### Controlling the maximum atomic spin moment of MnAl2Ni (P4/mmm) with the biaxial strain in the (100) plane

Our aim is a maximum atomic spin moment of 2.121 μB for MnAl2Ni (P4/mmm), within 0.010 μB, by choosing the biaxial strain in the (100) plane. We find the right setting through PBE calculations done with GPAW 26.7.0. We are restricted here to a fixed set of settings, namely -4.5, -3, -1.5 and 0 %.

A first run at 0 % gives a value of 2.150 μB.

Too high at the first, end-of-range setting. That leaves settings on one side only. The next, −3 %, gives 2.053 μB.

Fitting a straight line to the last two points, we expect the target at roughly −0.9 %. The closest available choice, −1.5 %, yields 2.100 μB.

Since the neighbouring settings −1.5 % and 0 % give results on either side of the target of 2.121 μB, and both fall outside the tolerance, the search cannot succeed with the settings available. The nearer result belongs to −1.5 %, at 2.100 μB. Linear interpolation between the two suggests a setting of about −0.9 %.

The table below lists all the runs described above, in the order in which they were carried out.

| strain (%) | max. spin moment of an atom (μB) |
|---|---|
| 0 | 2.150 |
| −3 | 2.053 |
| −1.5 | 2.100 |